The question here is at which share of P replaced by As the lattice parameter a of TaNbP2 (Imm2) reaches 3.3448 Å, within 0.0010 Å. We'll answer it with SevenNet-l3i5 calculations in SevenNet. Keep in mind that the choices are 0, 6.25, 12.5 and 25 %. We can't do a run at any other setting.

The first run, at 6.25 %, gives 3.3227 Å. That's too low, and from one run we can't tell which way to go, so we try 12.5 %. It gives 3.3302 Å. If you draw a straight line through the last two points, it reaches the target near 24.7 %. So we go to 25 %, the closest available, and get 3.3451 Å. This is close enough to 3.3448 Å, within the tolerance, so the search is done after three runs.